Among 12 crystals that contain rubidium, one with a band gap of 3.3 eV, within 0.2 eV, was sought. Candidates were calculated one after another with rSCAN in GPAW 26.7.0.

The table below records the mean nearest-neighbour distance of each candidate, taken from earlier calculations.

```
candidate                  mean nearest-neighbour distance (Å)
Rb2Se (antifluorite)                                     3.485
RbCaF3 (cubic perovskite)                                2.403
Rb2S (antifluorite)                                      3.362
RbI (rock salt)                                          3.700
RbLiSe (P4/nmm)                                          2.930
RbBr (rock salt)                                         3.458
RbZnF3 (cubic perovskite)                                2.216
Rb2Te (antifluorite)                                     3.706
RbF (rock salt)                                          2.805
RbMgF3 (cubic perovskite)                                2.192
RbCdF3 (cubic perovskite)                                2.383
RbH (rock salt)                                          2.990
```

Earlier data on crystals that contain rubidium linked a larger mean nearest-neighbour distance with a smaller band gap in most cases. This relation, limited to crystals that contain rubidium, directed the search.

The first candidate was Rb2S, with a calculated band gap of 2.3 eV.

The result lay below the target. The next candidate, RbH, had a smaller mean nearest-neighbour distance (2.990 Å) and gave 3.2 eV.

With this result inside the tolerance, the crystal was identified and no further candidates were examined. The search used two runs.